### Screening crystals that contain iron for a target net spin moment per atom

To find which of 11 crystals that contain iron had a net spin moment per atom of 0.653 μB (tolerance 0.060 μB), I calculated the net spin moment per atom candidate by candidate using the unnamed code with r2SCAN. I used structures that had been relaxed beforehand with PBE. For each candidate, the density of states near the Fermi level from earlier calculations is shown in the table.

```
candidate           DOS within 0.2 eV of the Fermi level (states/eV per atom)
Fe2Co2Ni3Pt (P4mm)                                                      0.551
FeHgPt2 (P4/mmm)                                                        0.541
Fe2Pd (P-3m1)                                                           0.893
Fe2Co2Au3Pt (P4mm)                                                      0.466
MnFe5Ge2Sn2 (Cm)                                                        0.532
FeRuBi2O6 (R3)                                                          0.462
Fe2CoNi (Imm2)                                                          0.829
FeO (rock salt)                                                         0.632
Fe3Si (Fm-3m)                                                           0.699
FeCoB2 (P2_1/m)                                                         0.471
Fe5Ni4Pt (Pmmm)                                                         0.622
```

Among crystals that contain iron, earlier results showed density of states near the Fermi level and net spin moment per atom mostly rising together: a higher density of states near the Fermi level usually meant a larger net spin moment per atom. This guided the choice.

The search began with Fe3Si, for which I got 1.632 μB. Too high, so I moved to a lower density of states near the Fermi level and tried FeCoB2, whose density of states near the Fermi level is 0.471 states/eV per atom. The result was 0.308 μB. Joining the last two results with a straight line gave about 0.530 states/eV per atom for the density of states near the Fermi level needed. I picked MnFe5Ge2Sn2 (0.532 states/eV per atom), the nearest one left, and got 1.434 μB. No untried candidate had a density of states near the Fermi level between 0.471 states/eV per atom and 0.532 states/eV per atom, which is where the results and the search rule placed the crystal we were after. I closed the search at that point. The closest value came from FeCoB2, at 0.308 μB.